The net spin moment per atom of crystals that contain iron and the search for a target value

Among 14 crystals that contain iron, we search for one with a net spin moment per atom of 1.13 μB within 0.06 μB, calculating each candidate separately with r2SCAN in VASP. The density of states near the Fermi level of each candidate is known from earlier calculations and is listed in the table below.

```
candidate,structure,DOS within 0.2 eV of the Fermi level (states/eV per atom)
Mn2Zn4FePt,Pmmm,0.426
FeGe,NiAs type,0.341
Sc2FeRuO6,C2/m,0.255
ThFe2,cubic Laves,1.155
FeSi,zinc blende,0.902
FeCo2Pt,Heusler,0.777
GaFe2Pt,F-43m,0.500
FePd3,P4/mmm,0.660
Fe3Co2Ni,P-3m1,1.136
AlFe2W,Heusler,0.693
FeW3,R-3m,0.558
FeHSeO,Pm,0.220
FeNi3,Cu3Au type,0.598
Fe2NiPt,Pmmm,0.622
```

The choice was guided by earlier results for crystals that contain iron, among which those with a higher density of states near the Fermi level mostly also have a larger net spin moment per atom.

1. We start with AlFe2W, which gives a net spin moment per atom of 0.24 μB.
2. The result is below the target, so we choose a crystal with a higher density of states near the Fermi level, namely Fe3Co2Ni (1.136 states/eV per atom). It gives 2.24 μB.
3. A straight line through the last two results suggests a density of states near the Fermi level near 0.890 states/eV per atom. Of those remaining, FeSi (0.902 states/eV per atom) is closest, and it gives 1.15 μB.

This crystal is therefore the one the search was looking for.